### Finding a crystal with a chosen maximum zone-centre phonon frequency without LO shift among crystals of space group I-42m

Which of these 14 crystals of space group I-42m has a maximum zone-centre phonon frequency without LO shift of 267 cm⁻¹, within 10 cm⁻¹? We calculate the maximum zone-centre phonon frequency without LO shift for one candidate at a time, using PET-OMAD-S in UPET 0.3.1.

Here is the mean atomic mass of each candidate, which is already known:

| candidate | mean atomic mass (u) |
|---|---|
| TiZnCu2S4 | 46 |
| Cu3PS4 | 44 |
| Zn2InAgSe4 | 84 |
| Ag3AsS4 | 66 |
| In4SbAs2P | 95 |
| In4AsP3 | 78 |
| Au3PS4 | 94 |
| ZrZnCu2S4 | 51 |
| Hf3TiS8 | 70 |
| LiZn2InSe4 | 71 |
| GaCd2AgSe4 | 90 |
| CdAg2GeTe4 | 114 |
| Ag3PS4 | 60 |
| Ga4GeSn3 | 88 |

We can use a trend seen in earlier results for crystals of space group I-42m. Those with a higher mean atomic mass mostly have a lower maximum zone-centre phonon frequency without LO shift, which tells us where to look. For TiZnCu2S4, the first one we try, the maximum zone-centre phonon frequency without LO shift is 408 cm⁻¹. That is too high, so next we try a crystal with a higher mean atomic mass: Zn2InAgSe4, whose mean atomic mass is 84 u. It gives 217 cm⁻¹. A linear estimate based on the last two results points to a mean atomic mass of about 74 u. We pick LiZn2InSe4, whose mean atomic mass of 71 u is nearest among the remaining crystals, and get 389 cm⁻¹. The linear estimate from the last two results is a mean atomic mass of about 80 u. Among those left, In4AsP3 is nearest at 78 u, and its result is 327 cm⁻¹. Here the search comes to an end without a hit. To see why, look at the range: based on what we have computed and the rule behind the search, the mean atomic mass should sit between 78 u and 84 u. Every candidate still left lies outside it. Of the crystals we did compute, Zn2InAgSe4 came closest, with 217 cm⁻¹.